### AuBr (single layer): finding the biaxial strain in its plane that gives the wanted film height

We want the film height of AuBr (single layer) to be 3.953 Å, give or take 0.005 Å. The setting we change is the biaxial strain in its plane. Each run is a PBE calculation in VASP. Only a fixed set of settings can be run: -1, 0, +1 and +2 %.

The first try is at −1 %, and it gives 3.989 Å. The first run sat at one end of the settings, and the value was too high. There is nowhere to go but the other way. So the next run uses +1 %, which gives 3.921 Å. From the last two runs, a linear estimate puts the target at about +0.1 %. We take 0 %, the closest available. It gives 3.953 Å. That falls within the tolerance. We are done after three runs.

Below is a list of every run just described, kept in the order they were carried out.

```
strain (%)	height (Å)
-1	3.989
1	3.921
0	3.953
```